**Screening of crystals that contain magnesium for a chosen mean nearest-neighbour distance**

Using MACE 0.3.16 with MACE-MPA-0+D3(BJ), the mean nearest-neighbour distance was computed candidate by candidate to find which of 13 crystals that contain magnesium comes to 2.79 Å within 0.03 Å. Each candidate's mean atomic mass, known before the search, is shown below.

| candidate | mean atomic mass (u) |
|---|---|
| MgZn2Se3 (P3m1) | 65.3 |
| MgHgPb2As4 (I-4) | 117.4 |
| MgZn2O3 (P3m1) | 33.8 |
| RbKMg2F6 (Fm-3m) | 28.7 |
| MgZn3O4 (P3m1) | 35.6 |
| Mg2BrCl3 (Cm) | 39.1 |
| MgO (Pm-3n) | 20.2 |
| MgCdTe2 (P3m1) | 98.0 |
| Mg4TiSiO8 (F-43m) | 21.5 |
| MgGeO3 (R-3) | 29.0 |
| MgHfTiPbO6 (F-43m) | 55.4 |
| CaMg7Si4 (P-43m) | 26.9 |
| MgZn2S3 (P3m1) | 41.9 |

The choice of candidates was guided by earlier results for crystals that contain magnesium, in which those with a higher mean atomic mass mostly show a larger mean nearest-neighbour distance.

1. First in line is Mg4TiSiO8, yielding 1.84 Å.
2. Below target. Next is MgCdTe2, chosen for its higher mean atomic mass (98.0 u), with the result 2.80 Å.

At 2.80 Å, MgCdTe2 meets the target, which completes the search after two runs.